### Selecting from crystals that contain oxygen by density of states near the Fermi level

The target is a density of states near the Fermi level of 0.50 states/eV per atom within 0.02 states/eV per atom. Candidates are 11 crystals that contain oxygen, calculated successively with vdW-DF in SIESTA. The calculations use structures previously relaxed with r2SCAN.

Already known for all candidates is the mean atomic mass, shown below.

| candidate | structure | mean atomic mass (u) |
|---|---|---|
| GaInAu2O4 | C2/m | 80.3 |
| RuO2 | rutile | 44.4 |
| Zn4Bi2O | I4/mmm | 99.4 |
| Pb4Bi2O | I4/mmm | 180.4 |
| VO2 | rutile | 27.6 |
| V2O3 | R-3c | 30.0 |
| VNiO3 | Cmcm | 31.5 |
| SrCu2O3 | Cmmm | 43.8 |
| Cd4Bi2O | I4/mmm | 126.2 |
| HfVO4 | R-3m | 48.9 |
| CsLaPb2O6 | P4/mmm | 78.2 |

Among crystals that contain oxygen, a higher mean atomic mass has mostly gone with a lower density of states near the Fermi level in earlier results, and this guides the search.

For VNiO3, the first candidate, the density of states near the Fermi level is 0.70 states/eV per atom. The result exceeds the target. Next is GaInAu2O4, with a higher mean atomic mass of 80.3 u, which yields 0.11 states/eV per atom. Joining the last two results by a straight line gives a mean atomic mass of about 48.0 u for the target. HfVO4, with 48.9 u, is nearest and gives 0.51 states/eV per atom. With this result, the crystal matching 0.50 states/eV per atom is found.